# Exercise: choosing from crystals that contain arsenic by minimum direct gap

The exercise asked which of 12 crystals that contain arsenic had a minimum direct gap of 1.750 eV, within 0.060 eV. The minimum direct gap was calculated with r2SCAN in VASP, one candidate at a time. Earlier calculations had given the volume per atom for every candidate. These values are collected in the following table.

```
candidate           volume per atom (Å³)
Al2B3As5 (C2)                      17.06
ZnAg2HgAs2S6 (P1)                  21.89
Ga3AlAs4 (Cm)                      22.82
Al6GaAs6P (Cm)                     22.50
Sr3As2 (Immm)                      40.45
GaAlAs2 (I-42d)                    22.81
AlGa3In2As6 (P3m1)                 24.66
Ga2CdGeAs4 (I-42m)                 24.01
K3Ag3As2 (R-3m)                    27.65
Ga2In2As3P (P3m1)                  24.93
Ga4Sb2AsP (I-4)                    24.87
GaInAsP (Pmm2)                     24.17
```

Earlier data on crystals that contain arsenic showed a larger volume per atom mostly paired with a smaller minimum direct gap. The next candidate was chosen with this in mind. The first candidate was Al6GaAs6P, whose minimum direct gap came out as 2.008 eV. Being too high, the result led to the choice of AlGa3In2As6, a crystal with a larger volume per atom of 24.66 Å³, which yielded 0.262 eV. According to a straight line through the two latest points, the target corresponded to a volume per atom near 22.82 Å³. We chose Ga3AlAs4, whose volume per atom of 22.82 Å³ came closest, and obtained 1.100 eV. Since the value was below the target, the search moved to a smaller volume per atom with GaAlAs2, at 22.81 Å³, which gave 1.788 eV. This crystal met the target within the tolerance, and the search ended after four runs.